# Finding the biaxial strain in the (0001) plane that gives GaAlN2 (P3m1) a chosen birefringence

Task: find the biaxial strain in the (0001) plane at which GaAlN2 (P3m1) has a birefringence of 0.014, give or take 0.001. Each run uses PBE in VASP 6.6.1. Runs are only possible at 0, +0.75, +1.5 and +2.25 %.

The first run is at 0 %. It gives 0.037. Starting at an extreme setting gave a value that was too high. Only one direction is now open. The next run uses +1.5 % and returns 0.020.

On a straight line through the last two results, the target lies at about +2.03 %. At +2.25 %, the nearest available setting, we get 0.013. At +2.25 % the result, 0.013, is on target. We stop here, after three runs.